For Si7Ge4Sn3 (Cm), the share of Ge replaced by C is varied until the formation energy is 0.0868 eV/atom within 0.0200 eV/atom. Each run is a PBE calculation in VASP. We can run at 0, 25, 50 and 75 %, nothing in between.

First run at 25 % gives 0.1972 eV/atom. Too high. With one point the direction is unknown, so the next run is at 0 %, giving 0.0884 eV/atom. Close enough to 0.0868 eV/atom, and the search stops here.